This section describes a search for the biaxial strain in the (0001) plane that brings the in-plane stress of AlAg (WC type) to -2.6 GPa, with a tolerance of 0.3 GPa. All runs use SCAN in VASP 6.6.1. Only the settings -1.6, -0.8, +0.8 and +1.6 % are available for runs.

At +0.8 %, a value of 1.3 GPa is obtained in the first run. The next setting is -0.8 %, since the value so far is too high and more stretching needs more tensile stress. The run with -0.8 % returns -0.9 GPa. A linear estimate places the target at about -2.04 %. Since -1.6 % is the nearest setting available, the next run is made there, with a result of -2.5 GPa. With this result inside the tolerance, the search is complete after three runs.